The goal is to find, among 11 crystals that contain germanium, a crystal whose band gap is 1.813 eV to within 0.080 eV. The band gap was computed with mBJ in VASP, candidate by candidate. Structural relaxation was done separately, with rev-vdW-DF2, before any of these values were calculated. Here are the candidates with their known mean atomic mass:

```
candidate  structure  mean atomic mass (u)
ZnGeO2        Cmc2_1                    43
Ge2TeS           R3m                    76
Mg3GeO4           Cm                    26
GeSnO2        P4/nmm                    56
GeSnS2          Pma2                    64
GeSnSe2         Pma2                    87
GeSnO2        P2_1/m                    56
GeSn3O4         C2/m                    62
GeSnS4         P-3m1                    53
GeSnS2          P4mm                    64
GeSnO2        Cmc2_1                    56
```

Earlier results for crystals that contain germanium show that a higher mean atomic mass mostly goes with a smaller band gap, so that's a useful guide for picking the next candidate.

First up: ZnGeO2, with a band gap of 2.567 eV. Too high. Moving to a higher mean atomic mass, the next candidate is GeSnO2 (P2_1/m) (56 u), which gives 0.906 eV. A straight-line fit to the last two points suggests a mean atomic mass of about 49 u. That makes GeSnS4 (53 u) the best remaining pick, and it comes out at 1.390 eV. After three runs, I have to report that the search came up empty. The results and the search rule both point to a mean atomic mass somewhere between 43 u and 53 u, and there's no untried candidate in that interval. GeSnS4's value of 1.390 eV was the nearest we got.